Calculations with AM05 in SIESTA, done for one candidate at a time, are used to find which of 16 crystals that contain indium has a Debye temperature of 91.4 K, within 10.0 K.

Earlier calculations give the following values of volume per atom for the candidates.

\begin{tabular}{lrr}
\hline
candidate & structure & volume per atom (Å³) \\
\hline
InPbI3 & Cmcm & 40.02 \\
NaIn3 & Cu3Au type & 25.11 \\
MgIn2O4 & spinel & 13.17 \\
Ga2InSb3 & Imm2 & 31.09 \\
ScIn2Cu3O6 & C2/m & 13.55 \\
InAs & zinc blende & 28.94 \\
InP & wurtzite & 25.94 \\
AlInO3 & R3m & 11.10 \\
InAg3 & Cu3Au type & 18.12 \\
CaIn2Te4 & I-4 & 35.35 \\
MgZnIn4O8 & F-43m & 13.07 \\
InN & zinc blende & 15.90 \\
ZnIn2O4 & spinel & 12.96 \\
AlGaIn2As4 & P-42m & 25.97 \\
InCd2AgSe4 & I-42m & 28.12 \\
Y3InN & Pm-3m & 21.78 \\
\hline
\end{tabular}

Since earlier results for crystals that contain indium show a lower Debye temperature mostly where the volume per atom is larger, the candidates are chosen with this in mind. For AlGaIn2As4, the first candidate, the result is 288.9 K. Too high. Moving to a larger volume per atom, the next choice is InPbI3 (40.02 Å³), which yields 92.6 K. That is close enough to 91.4 K, so the search stops after two runs.